This search looks for the biaxial strain in the (001) plane at which SiGe (zinc blende) has an in-plane stress of -0.76 GPa, within 0.10 GPa. Each run uses PET-OMat-S in UPET 0.3.1. Runs are available only at -1, -0.5, +0.5 and +1 %.

At +0.5 %, the first run gives 0.60 GPa.

The last result was too high. The next setting was chosen on the side indicated by a known effect. That effect is that more stretching needs more tensile stress. With -0.5 %, the value is -0.77 GPa. The search finished after two runs. The last result is within the tolerance.